We want the pressure at which the band gap of SiGeSn2 (P-4m2) reaches 0.22 eV, within 0.01 eV. PBE calculations in Elk answer this. All structures are first relaxed with PBEsol. Only then do we compute the values. Our data set gives results at 0, 3, 4.5 and 6 GPa only.

We begin with 0 GPa. This gives 0.00 eV. With the first run placed at the extreme end of the range and its result too low, the search could only move in one direction. 4.5 GPa was therefore tried next, giving 0.22 eV. That is close enough to 0.22 eV, and we stop here after two runs.